This search runs through 11 crystals of three elements one at a time, calculating the exciton binding energy with G0W0+BSE in VASP, until one gives 1.9 eV within 0.1 eV. All calculations start from structures relaxed earlier with HSE06.

Earlier calculations give the refractive index at 589 nm with excitons of each candidate:

| candidate | refractive index at 589 nm, with excitons |
|---|---|
| SnSiO4 (F-43m) | 1.440 |
| BaZrO3 (cubic perovskite) | 2.111 |
| Cs2PtCl6 (Fm-3m) | 1.771 |
| NaNbO3 (cubic perovskite) | 2.442 |
| NbAlO4 (C2/m) | 1.984 |
| LiTaO3 (R3c) | 2.294 |
| SiGeO4 (F-43m) | 1.430 |
| Ti3SiO8 (P3m1) | 1.691 |
| NbInO4 (P2/c) | 2.184 |
| Li2SiF6 (P321) | 1.367 |
| TiSiO4 (P6_3mc) | 1.603 |

For crystals of three elements, earlier results link a higher refractive index at 589 nm with excitons to a smaller exciton binding energy in most cases. Candidates are chosen with this in mind.

First, Li2SiF6 is calculated. Result: 2.3 eV. Above target, so the next candidate is SnSiO4, with a higher refractive index at 589 nm with excitons of 1.440. It gives 1.8 eV. The search ends with this crystal.